From 13 sheets that contain sulfur, a crystal with an electron affinity of 4.324 eV, within 0.050 eV, was sought. Each candidate was calculated individually with optB86b-vdW in VASP. Structural relaxation had been carried out beforehand with PBE+D3(BJ), and those structures were used without change.

For each candidate, the band gap was already available from earlier calculations and is listed here.

\begin{tabular}{lrr}
\hline
candidate & form & band gap (eV) \\
\hline
HfS2 & 5 layers & 1.0 \\
GaS & 3 layers & 1.9 \\
MoS2 & turned 180°, S over S & 1.5 \\
ZrHf2S6 & single layer & 1.1 \\
WMoS4 & 2 layers & 1.2 \\
ZrHfS4 & 2 layers & 1.0 \\
SnS2 & 4 layers & 1.4 \\
ZrS2 & single layer & 1.1 \\
InS & single layer & 1.9 \\
Bi2S2O & 2 layers & 0.6 \\
Mo2Se3S & 2 layers & 1.1 \\
ZrSnS4 & single layer & 0.2 \\
Zr2HfS6 & single layer & 1.1 \\
\hline
\end{tabular}

Among sheets that contain sulfur, earlier results showed that the electron affinity was mostly smaller where the band gap was larger, and candidates were chosen accordingly.

1. The first candidate was ZrSnS4, for which the electron affinity came out as 6.399 eV.
2. The result was too high, so a crystal with a larger band gap was chosen next: MoS2, with a band gap of 1.5 eV. It gave 4.309 eV.

This crystal met the requirement, and the search ended after two runs.